At what biaxial strain in the (0001) plane does the band gap of W4Te3Se5 (P3m1) come to 0.272 eV, within 0.010 eV? Calculations with PBE+D3(BJ) in VASP 6.6.1 provide the answer. Only a fixed set of settings could be run, namely -1.5, -0.75, 0 and +1.5 %.

My first calculation was made at +1.5 % and gave 0.000 eV. Since the first result, taken at the outermost setting, was too low, only one direction was left to explore. The next run used 0 % and returned 0.177 eV. According to a linear estimate, the target lies at about -0.81 %. The run at -0.75 %, as close to this as the settings allow, gave 0.276 eV. This falls within the tolerance, and the search was complete.